Finding the biaxial strain in the (100) plane that gives TiSiO4 (P2) a chosen minimum direct gap

Which biaxial strain in the (100) plane gives TiSiO4 (P2) a minimum direct gap of 4.18 eV? A deviation of up to 0.01 eV is accepted. The minimum direct gap is calculated with PBEsol+U in SIESTA. Before these calculations, each structure was relaxed with PBEsol. The available settings are -3, -1.5, 0, +1.5 and +3 %. No others can be computed.

The first run, at 0 %, gives 4.33 eV. The result lies above the target. Which way to move is not yet clear, so a second run follows at +1.5 %. It gives 4.27 eV. A straight line through the last two runs reaches the target near +3.7 %. The nearest available setting is +3 %, which gives 4.18 eV. Close enough to the target of 4.18 eV. The search ends after three runs.